### A search among crystals that contain gallium for a chosen formation energy

I searched 12 crystals that contain gallium for a formation energy of −1.328 eV/atom, allowing 0.050 eV/atom. The calculations were made with LDA in VASP, one candidate after another.

For each candidate, the volume per atom has been calculated previously and is given in the following table.

| candidate | volume per atom (Å³) |
|---|---|
| Lu2GaP3 (P-6m2) | 19.108 |
| AlGaIn2N4 (P-4m2) | 12.740 |
| Al2Ga2InP5 (Imm2) | 20.818 |
| Al2GaIn5Sb8 (Imm2) | 31.634 |
| GaCuO2 (R3m) | 11.439 |
| LiGa2Pd (Heusler) | 13.602 |
| Al2GaSbN2 (P3m1) | 15.014 |
| La2AlGaO6 (C2/m) | 10.960 |
| Al3Ga5As5P3 (P3m1) | 21.322 |
| Ga2InAsN2 (P3m1) | 15.804 |
| Mg3GaN (Pm-3m) | 14.893 |
| GaS (I4/mcm) | 19.248 |

To choose the next candidate, I relied on earlier results for crystals that contain gallium: those with a larger volume per atom mostly show a higher formation energy.

I began with LiGa2Pd, whose formation energy came out as −0.574 eV/atom.

This value is too high. A smaller volume per atom was called for, so I chose La2AlGaO6, at 10.960 Å³, which gave −3.445 eV/atom.

Joining the last two results by a straight line suggests a volume per atom of about 12.908 Å³. I took AlGaIn2N4 (12.740 Å³), the nearest of those left, and obtained −0.676 eV/atom.

On a straight line through the two latest results, the target corresponds to a volume per atom of about 12.321 Å³. Among the remaining crystals, GaCuO2 is closest at 11.439 Å³. It gave −1.342 eV/atom.

This is the crystal sought. The search took four runs in total.